Which of 11 crystals that contain aluminium has a Young's modulus of 58.67 GPa within 4.00 GPa is determined by PET-MAD-S 1.6 calculations in UPET, one candidate at a time.

Earlier calculations give the formation energy of each candidate, listed below.

| candidate | formation energy (eV/atom) |
|---|---|
| Al3GaSbAs3 (Pm) | −0.469 |
| LuAlGa2S6 (R3) | −1.165 |
| NaScAl4 (Pm) | −0.017 |
| AlGa2P2N (Cm) | −0.555 |
| Al2InBi3 (P3m1) | −0.020 |
| Al3As2P (P3m1) | −0.649 |
| Al4Sb2AsP (Pm) | −0.426 |
| Al3Ga2SbP4 (Cm) | −0.521 |
| Al3SbP2 (P3m1) | −0.498 |
| AlGaAu (R-3m) | −0.352 |
| YAl3Ga2N6 (Cm) | −1.252 |

In crystals that contain aluminium, earlier results link a higher formation energy mostly to a lower Young's modulus. This trend guides which candidate comes next.

Al3SbP2 comes first and gives 92.88 GPa. This is too high, so a crystal with a higher formation energy is next: AlGaAu, at −0.352 eV/atom. It gives 74.47 GPa. The value is above the target. A candidate with a higher formation energy, Al2InBi3 at −0.020 eV/atom, gives 57.50 GPa. This is within tolerance of the target, 58.67 GPa, so this crystal is the one sought. The search took three runs.